The task is to find which of 8 cadmium-doped crystals has a maximum gap near the Fermi level of 1.580 eV, within 0.050 eV. The maximum gap near the Fermi level is calculated for one candidate at a time with rev-vdW-DF2 in VASP.

The table below lists the change in volume per atom of every candidate, as known from earlier calculations.

```
candidate,crystal structure,defect,change in volume (%)
BiSbTe2Se,Cm,"Cd-doped, cell of 30 atoms",-1.59
CrCl3,R-3,"Cd-doped, cell of 32 atoms",2.58
BiSb3Te5Se,R3m,"Cd-doped, cell of 30 atoms",-1.31
MnPS3,C2/m,"Cd-doped, cell of 30 atoms",1.96
Bi2BrClO2,P4mm,"Cd-doped, cell of 24 atoms",-0.79
Sb2Te3,R-3m,"Cd-doped, cell of 35 atoms",-1.36
ScAlSe3,P3m1,"Cd-doped, cell of 35 atoms",1.38
Ga2In2Te3S,P3m1,"Cd-doped, cell of 32 atoms",-1.52
```

Earlier results for cadmium-doped crystals show that those with a larger change in volume per atom mostly have a larger maximum gap near the Fermi level. This guides which candidate to try next.

1. For the first candidate, Cd-doped BiSb3Te5Se, the calculation gives 0.324 eV.
2. The target lies above this result, so the search continues with Cd-doped MnPS3, which has a larger change in volume per atom of 1.96 %. It yields 0.939 eV.
3. That is too low, so the next candidate has a larger change in volume per atom: Cd-doped CrCl3, with 2.58 %. It gives 1.613 eV.

This crystal therefore meets the target of 1.580 eV, and the search is complete after three runs.